**Picking one of the crystals that contain cobalt by its mean nearest-neighbour distance**

The task was to find a crystal with a mean nearest-neighbour distance of 1.933 Å, within 0.030 Å, among 12 crystals that contain cobalt. Calculations used PBE in VASP 6.6.1, one crystal after another. For each candidate, the mean atomic mass was known in advance. The table gives it.

| candidate | structure | mean atomic mass (u) |
|---|---|---|
| Co2PtSi6 | I4/mmm | 53.50 |
| Co2PBr | R3m | 57.19 |
| Co3Cu5Ru2 | P-6m2 | 69.67 |
| Cr6CoRuN2 | P4/mmm | 50.00 |
| HfCoNi | P-4m2 | 98.71 |
| ZnFeCo4S8 | F-43m | 43.82 |
| Sc4FeCo3Rh4 | P2/m | 68.68 |
| CoNi2Cu | R3m | 59.97 |
| NbCoMo2O10 | P4mm | 35.98 |
| MnCo2Ge | Heusler | 61.36 |
| Fe2Co2NiPt | Amm2 | 80.55 |
| Co6MoSi6 | P6/mmm | 47.54 |

For crystals that contain cobalt, earlier data linked mean atomic mass and mean nearest-neighbour distance. A higher mean atomic mass mostly came with a larger mean nearest-neighbour distance. That guided which candidate we tried.

First came CoNi2Cu. Its mean nearest-neighbour distance was 2.478 Å.

The result was above the target. We chose NbCoMo2O10, whose mean atomic mass was lower at 35.98 u. It gave 1.764 Å.

A straight line through the last two results put the target at a mean atomic mass of about 41.66 u. Of the crystals left, ZnFeCo4S8 came nearest, with 43.82 u. It gave 2.264 Å.

The search ended without a match. The results so far and the search rule put the wanted mean atomic mass between 35.98 u and 43.82 u. No untried candidate lay in that range. The closest result was that of NbCoMo2O10, at 1.764 Å.